## Determination of the strain along [100] under uniaxial stress at which WMoSe2S2 (Pm) attains a specified band gap

Calculations with r2SCAN in VASP are used to establish the strain along [100] under uniaxial stress that gives WMoSe2S2 (Pm) a band gap of 0.86 eV, to within 0.01 eV. The calculations were performed on structures previously relaxed at the PBE+D3(BJ) level. No settings other than 0, +1.5, +3 and +4.5 % are available for runs.

The search is begun at 0 %, where 0.88 eV is found. The first run was made at an extreme of the available settings, and the value obtained was too high. Only the settings on one side therefore remain, and +1.5 % is taken next. It gives 0.86 eV. The result agrees with the target, 0.86 eV, to within the tolerance. The search is therefore stopped.